# A wanted minimum direct gap within a set of films with (100) faces that contain nitrogen

The task is to find, among 13 films with (100) faces that contain nitrogen, one whose minimum direct gap is 0.465 eV to within 0.070 eV. Each candidate is calculated in turn with PBE in VASP 6.6.1. The table below lists the mean nearest-neighbour distance of each candidate, taken from earlier calculations.

| candidate | crystal structure | film | mean nearest-neighbour distance (Å) |
|---|---|---|---|
| Al3As2N(100) | I-4m2 | 7.5 Å | 2.17 |
| AlGa2P2N(100) | Imm2 | 3.6 Å | 2.09 |
| Si2CN4(100) | Aea2 | 11.1 Å | 1.49 |
| ZnSiN2(100) | Pna2_1 | 10.6 Å | 1.77 |
| GaIn2N3(100) | Cmc2_1 | 15.6 Å | 2.03 |
| YSc5N6(100) | C2/m | 6.9 Å | 2.26 |
| Y2Si3N4O3(100) | P-42_1m | 11.5 Å | 1.76 |
| Ga3As2N(100) | I-4m2 | 3.8 Å | 2.17 |
| YScN2(100) | P4/nmm | 6.7 Å | 2.16 |
| Ta2Nb3N5(100) | C2 | 5.2 Å | 2.08 |
| Al2GaInN4(100) | I-4 | 11.5 Å | 1.90 |
| Sc2Al3GaN6(100) | C2/m | 13.6 Å | 2.03 |
| ScAlInN3(100) | – | 10 Å, Sc at the surface | 1.98 |

For films with (100) faces that contain nitrogen, earlier results give a useful rule: the mean nearest-neighbour distance and the minimum direct gap mostly move in opposite directions, so a larger mean nearest-neighbour distance points to a smaller minimum direct gap. We let this guide the search.

1. The first candidate is Si2CN4(100), and its minimum direct gap comes out as 3.768 eV.
2. That is too high, so we turn to a crystal with a larger mean nearest-neighbour distance: Al3As2N(100), with 2.17 Å. It gives 0.466 eV.

This crystal is the one we were looking for, since its result lies within the tolerance of the target.